A worked search: the Debye temperature of crystals that contain aluminium

Which of 12 crystals that contain aluminium had a Debye temperature of 320 K, within 10 K? To find out, we calculated the Debye temperature of one candidate at a time, using PBE+D4 in CP2K.

Before starting, we collected the known mean atomic mass of each candidate in a table.

```
candidate           mean atomic mass (u)
Al3AsP2 (Imm2)                      36.3
Al2PN (Pmc2_1)                      24.7
AlSb (zinc blende)                  74.4
Al2SbP (P-4m2)                      51.7
Al3AsP2 (I-4m2)                     36.3
AlP (wurtzite)                      29.0
Al3BSb2As2 (Amm2)                   60.6
AlBBiAs (P3m1)                      80.4
Al3InSb2As2 (Amm2)                  73.6
Al2AsP (R3m)                        40.0
Al2SbAs (P3m1)                      62.7
AlIn2AsP2 (P3m1)                    65.6
```

We used a trend seen in earlier results for crystals that contain aluminium: those with a higher mean atomic mass mostly had a lower Debye temperature. This guided which candidate we picked. The first candidate was Al3BSb2As2, and its Debye temperature came out as 352 K. We were above the target. Following the rule of thumb, we tried AlIn2AsP2, whose mean atomic mass of 65.6 u is higher. The result was 316 K. The search was finished. AlIn2AsP2 had a value of 316 K, which met the target of 320 K, after two runs.